To find the biaxial strain in the (11-20) plane that brings the in-plane stress of NaNO3 (R-3c) to −0.41 GPa (tolerance 0.08 GPa), we ran a series of PET-OMAD-S calculations in UPET. Only the settings -1.5, -0.75, +0.75 and +1.5 % are accessible in the present set of runs.

We started at +0.75 %, which gives 0.35 GPa. At this stage the result was too high. It is known that more stretching needs more tensile stress, so −0.75 % was chosen next, giving −0.42 GPa. After two runs, the setting −0.75 % gives −0.42 GPa, which meets the target of −0.41 GPa.